### Tuning the reflectance at 589 nm of ZnS (rock salt) by biaxial strain in the (001) plane

At which biaxial strain in the (001) plane does the reflectance at 589 nm of ZnS (rock salt) come to 30.65 %, within 0.07 %? Calculations with PBEsol in Elk are used to answer this. The calculations use geometries relaxed earlier with r2SCAN. No runs can be made at settings other than -2.4, -1.6, -0.8 and 0 %.

The first run, at 0 %, gives 31.40 %. The first run used the setting at one end of the range. Its value was too high. Only settings on one side are left, so -0.8 % is next. It gives 31.14 %. The last two runs define a straight line that meets the target at about -2.31 %. Running at the nearest available setting, -2.4 %, gives 30.49 %. The next run is placed at -1.6 %, between -2.4 % and -0.8 %, whose results enclose the target. It gives 30.85 %. No setting meets the target. -2.4 % and -1.6 % are neighbouring settings whose results bracket 30.65 %, but neither lies within the tolerance. The closer one is -2.4 %, with 30.49 %. A straight line between the two results reaches 30.65 % at about -2.04 %.